I ask at which biaxial strain in the (11-20) plane the in-plane stress of Mg2Zn3CdSe6 (P3m1) reaches -0.92 GPa, within 0.09 GPa, and answer this with PBEsol calculations in VASP 6.6.1. Calculations were feasible at -1, -0.5, +0.5 and +1 % and at no other setting.

The initial run at +0.5 % gives a value of 0.45 GPa. At this point my result was too high. It is known that more stretching needs more tensile stress, so the next setting I chose was -0.5 %, and it yielded -0.43 GPa. From a linear estimate based on the last two runs, I expect the target near -1.06 %. I run the closest available setting, -1 %, and obtain -0.86 GPa. This matches the target of -0.92 GPa within the tolerance, so I stopped the search after three runs.